Screening of crystals that contain zinc with respect to elastic constant C11

Which of 10 crystals that contain zinc has an elastic constant C11 of 280.06 GPa, within 6.00 GPa, was determined by calculating the elastic constant C11 of the candidates one by one with SevenNet-l3i5 in SevenNet. For each candidate, the formation energy obtained in earlier calculations is summarized in the table below.

\begin{tabular}{lrr}
\hline
candidate & structure & formation energy (eV/atom) \\
\hline
CaZn5O6 & P-4m2 & -1.63 \\
MgZn13 & Fm-3c & 0.00 \\
La2ZnSiO6 & P4/mmm & -2.72 \\
Zn4PbTe2Se3 & R3m & -0.54 \\
Zn4TeSeS2 & P-4m2 & -0.67 \\
Ca2MgZn3O6 & R3 & -2.07 \\
Zn6Se5S & R3 & -0.72 \\
ScZnInO4 & R3m & -2.18 \\
Zn5Te4S & R3m & -0.51 \\
Li4Zn2SnPb & R-3m & -0.24 \\
\hline
\end{tabular}

For crystals that contain zinc, earlier results indicate that the elastic constant C11 is mostly lower when the formation energy is higher. This relation was applied in selecting the candidates.

The search was started with Zn4TeSeS2, giving 90.93 GPa. As the value was too low, La2ZnSiO6 was taken next because of its lower formation energy of -2.72 eV/atom. A value of 279.37 GPa was obtained. This crystal matches the target of 280.06 GPa within the tolerance and was accordingly taken as the result of the search.